The target is a minimum direct gap of 3.888 eV ± 0.100 eV. Among 11 crystals of space group C2, candidates are calculated one by one using PW91 (GPAW 26.7.0). Geometries were taken from a preceding PBEsol relaxation.

The mean atomic mass of each candidate is known beforehand and listed below.

```json
[
  {"candidate": "Zr3Si3N8", "mean atomic mass (u)": 33.6},
  {"candidate": "ZrHfSe2S2", "mean atomic mass (u)": 82.0},
  {"candidate": "ZrTi2O6", "mean atomic mass (u)": 31.4},
  {"candidate": "YScSi2O7", "mean atomic mass (u)": 27.5},
  {"candidate": "ScGaSi2O7", "mean atomic mass (u)": 25.7},
  {"candidate": "Hf3GeO8", "mean atomic mass (u)": 61.3},
  {"candidate": "Y2TaNbO8", "mean atomic mass (u)": 48.3},
  {"candidate": "ScInSi2O7", "mean atomic mass (u)": 29.8},
  {"candidate": "Zn6Te5Se", "mean atomic mass (u)": 92.4},
  {"candidate": "Sc4Te3Se3", "mean atomic mass (u)": 80.0},
  {"candidate": "LuScSi2O7", "mean atomic mass (u)": 35.3}
]
```

The selection is guided by earlier results for crystals of space group C2: in these, the minimum direct gap mostly falls as the mean atomic mass rises.

The first calculation, for Zn6Te5Se, yields 1.236 eV. The last value lies below the target. Moving to a lower mean atomic mass, Y2TaNbO8 (48.3 u) is calculated, and 3.890 eV is obtained. This crystal is therefore identified as the one sought, and no further candidates are examined.